For Sc2InN3 (P-3m1), I searched for the biaxial strain in the (0001) plane that sets its minimum optical phonon frequency to 114 cm⁻¹, within 1 cm⁻¹, using LDA in the unnamed code. Only the following settings could be computed: 0, +1, +2 and +3 %.

I started at 0 % and got 123 cm⁻¹. At the edge of the available range, the first setting gives a value above the target. The search is thus restricted to one side. Setting +2 % is tried next and yields 118 cm⁻¹. Drawing a straight line through the last two results, I expect the target near +3.6 %. I ran the closest available setting, +3 %, and got 114 cm⁻¹. That is close enough to the target of 114 cm⁻¹, so the search ends after three runs.